### Finding a crystal with a given shear modulus among crystals of space group C2/m

Goal: among 11 crystals of space group C2/m, a crystal with a shear modulus of 72.49 GPa (within 4.00 GPa). Each candidate was run singly with MACE-MPA-0 in MACE.

The volume per atom of each candidate was already known from earlier calculations:

```
candidate,volume per atom (Å³)
HgPd2Pt,16.70
FeAu3,16.76
MnPb2S3,23.56
Mn3Fe2CoPt2,13.22
Ti6CN5,9.58
Ge3PbTe2Se2,26.86
MnFeS2O8,12.77
ScIn3Cu4O8,14.07
HfTiN2,10.75
Pb6Se5S,29.73
TiInN2,11.43
```

Previous results for crystals of space group C2/m had shown that the shear modulus was mostly lower where the volume per atom was larger. This was used to pick candidates.

Started with MnFeS2O8, which gave 28.96 GPa.

To bring the value up toward the target, a smaller volume per atom was tried: Ti6CN5, at 9.58 Å³, which gave 189.21 GPa.

Linear estimate from the last two results: target at a volume per atom of about 11.90 Å³. Closest remaining candidate was TiInN2 (11.43 Å³). Result: 74.95 GPa.

Its result lay within the tolerance, so this was the crystal looked for. The search ended after three runs.